At what strain along [0001] under uniaxial stress is the birefringence of Al2O3 (R-3) equal to -0.034, within 0.001? PBEsol calculations in the unnamed plane-wave code give the answer. The search is limited to -1, 0, +1 and +2 %, as runs at other settings are not possible.

First run: 0 %, result -0.042. That is too low, and one run does not show which way to go. A second run at -1 % gives -0.045. A linear estimate from the last two runs puts the target near +2.7 %. The closest setting, +2 %, gives -0.034. The result lies within the tolerance, so no further run is needed.